The aim is to identify the thickness of a film with (11-20) faces for which the work function of ThPb (R-3m) equals 3.34 eV to within 0.01 eV. This is addressed by calculations with the unnamed plane-wave code at the PBEsol level. Only the settings 3.5, 5.2, 7 and 8.7 Å could be sampled in the runs.

The first calculation, at 7 Å, gives 3.32 eV. With the value too low and the direction of change not yet known, a second setting, 3.5 Å, is tried. This gives 3.39 eV. A setting between 3.5 Å and 7 Å is required, since the target lies between their results. At 5.2 Å, 3.34 eV is obtained. This result meets the target within the tolerance. The search was accordingly concluded, three runs having been made in all.